Among 15 crystals that contain copper, the aim was to find one whose elastic constant C13 is 17.5 GPa, give or take 4.0 GPa. Each candidate was calculated in turn with r2SCAN, using VASP 6.6.1.

The table below gives the volume per atom for each candidate, taken from earlier calculations.

```
candidate,volume per atom (Å³)
CuO (P4_2/mmc),10.788
CuPbPF (P4/mmm),18.850
NbCu3Se4 (I-42m),21.793
Cu2HgBr4 (I-42m),27.559
NbCu3Te4 (I-42m),27.003
ScGaCu2O4 (P-3m1),11.905
CuAgBi2O4 (P-6m2),17.847
Al3CuAs2Se2 (P-4m2),22.228
Cu2HgCl4 (I-42m),23.952
SrCuO2 (P4/mmm),13.236
Cu2HgSiS4 (I-42m),19.204
GaCuO2 (R-3m),10.975
AlCuTe2 (I-42d),27.384
TiCdCu2Se4 (I-42m),23.328
AlCuSe2 (I-42d),21.603
```

Past results for crystals that contain copper show the volume per atom and elastic constant C13 moving in opposite directions for the most part, with a larger volume per atom generally meaning a lower elastic constant C13. That shaped the order of the search.

First up was AlCuSe2, at 59.9 GPa.

Being above the target, this pointed towards a larger volume per atom, so I took Cu2HgBr4 next, with a volume per atom of 27.559 Å³, and got 15.7 GPa.

So this is the crystal in question, and the search ended after two runs.